Crystals of space group I-4: crystal with a given mean nearest-neighbour distance

Question: which of the 11 crystals of space group I-4 has a mean nearest-neighbour distance of 2.34 Å, within 0.04 Å? The mean nearest-neighbour distance is calculated with r2SCAN in VASP, one candidate at a time. The mean atomic mass of each candidate is already known:

| candidate | mean atomic mass (u) |
|---|---|
| ZnCu2PbS4 | 65.99 |
| SiGeSn2O8 | 38.84 |
| ZnHg4Te4Se | 145.71 |
| Li2AlGaSe4 | 53.31 |
| CdAg2SnSe4 | 95.34 |
| GaIn4Sb5 | 113.78 |
| Zn2GaPN4 | 35.94 |
| AgSiBO4 | 30.11 |
| Sc2TaNbO8 | 40.98 |
| Ti2SiGeO8 | 27.04 |
| In2CuAgSe4 | 89.62 |

Among crystals of space group I-4, a higher mean atomic mass has mostly gone with a larger mean nearest-neighbour distance in earlier results. The choice of candidate follows this trend.

1. Starting with In2CuAgSe4, the mean nearest-neighbour distance comes out as 2.50 Å.
2. Above the target, so the choice moves to a lower mean atomic mass. ZnCu2PbS4 (65.99 u) gives 2.33 Å.

This meets the target of 2.34 Å, so the search ends with this crystal.